Setting the mean nearest-neighbour distance of Li6BrClO2 (P4/mmm) by varying the biaxial strain in the (001) plane

Which biaxial strain in the (001) plane gives Li6BrClO2 (P4/mmm) a mean nearest-neighbour distance of 2.139 Å, within 0.001 Å? We address this with MACE-MPA-0 calculations in MACE 0.3.16. Calculations are available only at -2, -1, 0, +1 and +2 %.

At 0 %, the first calculation yields 2.133 Å. The result to date is too low. The next step follows from the fact that stretching a crystal usually moves its atoms apart. Setting +2 % gives 2.144 Å. A straight line through the last two runs reaches the target near +1.1 %. The nearest available setting is +1 %. It gives 2.139 Å. The search is complete after three runs, as this result lies within the tolerance.